# A wanted ionisation energy among films with (10-10) faces

Task: among 13 films with (10-10) faces, find one with an ionisation energy of 3.60 eV, within 0.20 eV. I compute one candidate at a time, using PBE in Quantum ESPRESSO.

I start from the band gaps calculated earlier for each candidate.

| candidate | crystal structure | film | band gap (eV) |
|---|---|---|---|
| MgO(10-10) | P6_3/mmc | 15.2 Å | 3.09 |
| Na2LiF3(10-10) | P-3m1 | 5.5 Å | 5.70 |
| LiI(10-10) | wurtzite | 4.0 Å | 4.76 |
| NaS(10-10) | P-62m | 4.4 Å | 1.11 |
| InSb(10-10) | wurtzite | 4.1 Å | 1.09 |
| SiGe(10-10) | wurtzite | 6.8 Å, H-capped | 1.07 |
| CuCl(10-10) | wurtzite | 13.2 Å | 1.10 |
| Rb2SnF6(10-10) | P-3m1 | 16.1 Å | 5.25 |
| AlN(10-10) | wurtzite | 13.6 Å | 2.69 |
| ZrHfC2(10-10) | R-3m | 3.8 Å | 0.40 |
| K2PtF6(10-10) | P-3m1 | 10.2 Å | 2.53 |
| LaI3(10-10) | P6_3/m | 7.9 Å | 2.39 |
| AlGa5N6(10-10) | P31m | 4.8 Å | 1.31 |

I rely on a trend seen in earlier results for films with (10-10) faces: a larger band gap usually means a higher ionisation energy.

1. The first calculation, for AlGa5N6(10-10), gives 5.54 eV.
2. The result is above the target, so the next pick has a smaller band gap. That is ZrHfC2(10-10), with 0.40 eV, and it gives 3.58 eV.

This is the crystal I was looking for.